Search among 11 crystals that contain platinum for one with a maximum atomic spin moment of 0.84 μB, with a tolerance of 0.10 μB. The maximum atomic spin moment of each candidate is calculated in turn, with PBE in Quantum ESPRESSO 7.5.

From earlier runs, the density of states near the Fermi level of each candidate is as follows.

| candidate | DOS within 0.2 eV of the Fermi level (states/eV per atom) |
|---|---|
| Ni2PdPt (Pmm2) | 1.76 |
| V4CoNiPt2 (Pm) | 0.96 |
| FeNi2Pt (R-3m) | 1.05 |
| Fe2CoPt (P2/m) | 1.01 |
| Fe2Co3Pt3 (P-4m2) | 0.80 |
| MnFeNi3Pt3 (P4mm) | 0.71 |
| MnFe3Pd2Pt2 (P4mm) | 0.68 |
| CoCu6Pt (P-6m2) | 0.87 |
| TaFeNiPt (P4mm) | 0.95 |
| Fe2Ni3Pt3 (P-4m2) | 0.82 |
| MnNi3Pt3Ru (P4mm) | 1.20 |

Previous data on crystals that contain platinum link a higher density of states near the Fermi level to a smaller maximum atomic spin moment in most cases, and that steers which candidate comes next.

1. A first calculation on TaFeNiPt returns 2.94 μB.
2. Too high. Next is Ni2PdPt, which has a higher density of states near the Fermi level (1.76 states/eV per atom), giving 0.87 μB.

Found it. This crystal meets the tolerance after two runs.